At which uniaxial strain along z does the band gap of CsPbBr3 (cubic perovskite) reach 1.02 eV, within 0.01 eV? We answer this with LDA calculations in the unnamed code. Runs can be performed at -3, -2.4, -1.8, -1.2, -0.6 and 0 %, but not at any intermediate setting.

At -3 %, the first result is 0.92 eV. Starting from an extreme setting, the first result came out too low. This leaves the settings on one side only, and the next run, with -2.4 %, yields 0.97 eV. By a linear estimate the target lies near -1.80 %. The nearest setting we can use is -1.8 %, which gives 1.03 eV. This matches the target of 1.02 eV within the tolerance, so the search ends.